Which pressure gives Cs2O (R-3m) an effective hole mass of 1.12 mₑ, within 0.06 mₑ? Runs with PBEsol in VASP settle it. Runs are possible only at the following settings: 0, 1.5, 3 and 4.5 GPa.

First run: 0 GPa, result 2.31 mₑ. Starting at the extreme setting left a value that is too high. Every remaining setting lies on one side. The next run uses 1.5 GPa and gives 1.49 mₑ.

The last step moved toward the target but fell short. A run further on, at 3 GPa, gives 1.26 mₑ. By a straight line through the last two points, the target lies at about 3.9 GPa. 4.5 GPa is the nearest setting and gives 1.12 mₑ. This meets the target of 1.12 mₑ within the tolerance, and the search ends after four runs.

The table gives every run from this text in the order it was made.

```
pressure (GPa)  hole mass (mₑ)
0                         2.31
1.5                       1.49
3                         1.26
4.5                       1.12
```